Calculations with PBEsol in VASP 6.6.1 tell us at which pressure the density of HgTe (zinc blende) equals 8.063 g/cm³ within 0.030 g/cm³. Only the settings 0, 1, 2 and 4 GPa are available for a run, and the search stays within them.

At 0 GPa, the first calculation yields 7.874 g/cm³. At this point the value is too low. The next run uses 2 GPa, because pressure raises the density, and it gives 8.216 g/cm³.

A straight line through the last two runs reaches the target at about 1.1 GPa. The nearest available setting is 1 GPa, and it gives 8.053 g/cm³. With 8.053 g/cm³ at 1 GPa, the result lies close enough to 8.063 g/cm³, and the search ends after three runs.